**Looking for the biaxial strain in the (001) plane that gives ZnS (zinc blende) the wanted minimum direct gap**

Task: tune the biaxial strain in the (001) plane until ZnS (zinc blende) has a minimum direct gap of 1.92 eV, within 0.02 eV. All runs are PBEsol in VASP. The available settings are limited to -1.5, 0, +1.5 and +3 %, and the answer must be sought among these.

Starting point 0 %, result 2.09 eV. Too high so far. To see which direction helps, a second run at +3 %: 1.85 eV. From a straight line through the two latest results, the target should be near +2.1 %. At +1.5 %, the closest option, the result is 1.96 eV. This search ends without a match. The target, 1.92 eV, lies between the results of the neighbouring settings +1.5 % and +3 %, and neither is close enough. +1.5 % comes nearest, giving 1.96 eV. A linear estimate puts 1.92 eV at roughly +2.0 %.